### Finding the strain along [1-100] under uniaxial stress that gives CaSb2O6 (P-31m) a target band gap

The task is to find the strain along [1-100] under uniaxial stress at which CaSb2O6 (P-31m) has a band gap of 2.856 eV, within 0.007 eV. Calculations with WC in GPAW 26.7.0 provide the answer. The crystal structures were relaxed with PBEsol before these calculations. For this task, you pick your runs from 0, +0.75, +1.5 and +2.25 % and from nothing else.

A first calculation at +2.25 % gives 2.710 eV. Since the first run sits at an end of the available range and falls short of the target, the search continues on the one side that is left. The next run uses +1.5 % and gives 2.761 eV. A straight line through the last two runs reaches the target at about +0.10 %. The nearest available setting is 0 %, which gives 2.858 eV. This lies within the tolerance, so the search stops.